Here we search 11 crystals that contain tin for one with a minimum direct gap of 1.2 eV, accepting a deviation of 0.1 eV. The calculations, made one candidate at a time, use HSE06@PBE in GPAW 26.7.0. The geometry of each crystal was fixed in advance by a relaxation with PBEsol.

The table below gives the mean atomic mass of each candidate, which is known in advance.

```json
[
  {"candidate": "SiGe5Sn3C9", "structure": "P31m", "mean atomic mass (u)": 47.5},
  {"candidate": "Sn6SeS5", "structure": "P-3m1", "mean atomic mass (u)": 79.3},
  {"candidate": "Si7Sn", "structure": "Cm", "mean atomic mass (u)": 39.4},
  {"candidate": "Si2GeSnO8", "structure": "Immm", "mean atomic mass (u)": 31.3},
  {"candidate": "Hf2GeSnO8", "structure": "C2/m", "mean atomic mass (u)": 56.4},
  {"candidate": "SiGe2Sn", "structure": "I-42d", "mean atomic mass (u)": 73.0},
  {"candidate": "Si3SnO8", "structure": "P-4", "mean atomic mass (u)": 27.6},
  {"candidate": "SnS2", "structure": "I4/m", "mean atomic mass (u)": 60.9},
  {"candidate": "Li2ZnSnS4", "structure": "I-42m", "mean atomic mass (u)": 40.8},
  {"candidate": "BaSnO2", "structure": "P2_1/c", "mean atomic mass (u)": 72.0},
  {"candidate": "Ge3SnO8", "structure": "Cmmm", "mean atomic mass (u)": 38.7}
]
```

It helps to know a trend seen in earlier results for crystals that contain tin: a higher mean atomic mass usually comes with a smaller minimum direct gap. We rely on this trend when picking candidates.

The first candidate is Li2ZnSnS4, with a calculated minimum direct gap of 2.9 eV.

This is too high, so we next choose a crystal with a higher mean atomic mass: SnS2, whose mean atomic mass is 60.9 u. It gives 1.1 eV.

Its value matches the target of 1.2 eV within the tolerance, so this crystal is the one we sought.